Selecting from crystals of four elements by transverse speed of sound

Among 15 crystals of four elements, one with a transverse speed of sound of 3.37 km/s, within 0.10 km/s, is sought. Candidates are calculated one at a time with PBEsol in VASP 6.6.1.

Earlier calculations give the mean nearest-neighbour distance of each candidate:

| candidate | structure | mean nearest-neighbour distance (Å) |
|---|---|---|
| Zr2NbCN2 | I4mm | 2.23 |
| CsNaGeF6 | F-43m | 2.02 |
| Mg2InAgSe4 | I-42m | 2.58 |
| Na4WMoO8 | F-43m | 1.96 |
| KMnCuS2 | I-4m2 | 2.57 |
| Na4Mg2Se3S | Fmm2 | 2.68 |
| ScInSi2O7 | C2 | 1.72 |
| MgZn2CdO4 | I-42m | 2.00 |
| Ba2TaAsO6 | Fm-3m | 2.19 |
| AlGa2As2P | I-4m2 | 2.41 |
| Cs2AgAsCl6 | P4/mmm | 2.71 |
| GaInAsP | Pmm2 | 2.45 |
| CsRbAg4I6 | Amm2 | 2.97 |
| TiAlIrRu | F-43m | 2.61 |
| Mg4TiSiO8 | P3m1 | 1.82 |

In earlier results for crystals of four elements, mean nearest-neighbour distance and transverse speed of sound mostly move in opposite directions, a larger mean nearest-neighbour distance coming with lower values of transverse speed of sound. The next candidate is chosen accordingly.

1. Calculated first, Cs2AgAsCl6 gives 1.94 km/s.
2. That is too low, so a crystal with a smaller mean nearest-neighbour distance comes next: Zr2NbCN2, with 2.23 Å. It gives 4.78 km/s.
3. Linear estimate from the last two results: a mean nearest-neighbour distance of about 2.47 Å. Next is GaInAsP, nearest at 2.45 Å, giving 2.69 km/s.
4. Through the last two results, a straight line meets the target near a mean nearest-neighbour distance of 2.38 Å. AlGa2As2P, with 2.41 Å, is closest of those left and gives 3.19 km/s.

The results so far and the rule that guided the search place the wanted mean nearest-neighbour distance between 2.23 Å and 2.41 Å, but no untried candidate falls in that range. The closest result, after four runs, was that of AlGa2As2P, at 3.19 km/s.